For TaMo3Se2S6 (Imm2), the strain along [100] under uniaxial stress giving a transverse strain of 0.199 % (within 0.040 %) is determined by a series of PBE+D3(BJ) runs in the unnamed code. No settings other than -2, -1, +1 and +2 % were considered in the runs.

At +2 %, the first run yields -0.359 %.
So far the value is too low. +1 % is tried next, since a crystal that is stretched in one direction usually shrinks across it. It gives -0.176 %.
A straight line through the last two runs reaches the target at about -1.0 %. The nearest available setting, -1 %, gives 0.172 %.
With this, the tolerance is satisfied. In total, three runs were made.